Which of 8 crystals of space group R3m has an effective hole mass of 0.925 mₑ, within 0.050 mₑ? We calculated the effective hole mass with AM05 in VASP, one candidate at a time. Earlier calculations provide the minimum direct gap for all candidates, as summarised below.

```json
[
  {"candidate": "ZrSiC2", "minimum direct gap (eV)": 1.0},
  {"candidate": "Ga3In2P5", "minimum direct gap (eV)": 0.8},
  {"candidate": "BaTiO3", "minimum direct gap (eV)": 2.8},
  {"candidate": "CuAgCl2", "minimum direct gap (eV)": 0.4},
  {"candidate": "ZrHfSn2O6", "minimum direct gap (eV)": 2.7},
  {"candidate": "Al4CdAs4Te", "minimum direct gap (eV)": 0.8},
  {"candidate": "ZrHfGe2O6", "minimum direct gap (eV)": 3.7},
  {"candidate": "Al4CdAs4S", "minimum direct gap (eV)": 1.5}
]
```

Earlier results establish a tendency within crystals of space group R3m: those with a larger minimum direct gap mostly have a larger effective hole mass. The candidates were chosen with this in mind.

The first candidate, CuAgCl2, gives an effective hole mass of 0.808 mₑ. As the result falls short of the target, we turned to a crystal with a larger minimum direct gap, namely Ga3In2P5 (0.8 eV), which yields 0.215 mₑ. The value for Ga3In2P5 departs further from the target, against the expected trend, so the minimum direct gap evidently does not determine the outcome alone. Since the result is too low, ZrHfSn2O6, whose minimum direct gap is larger at 2.7 eV, was calculated next, giving 0.897 mₑ. As this value matches the target within the tolerance, the search ends with this crystal, after three runs in total.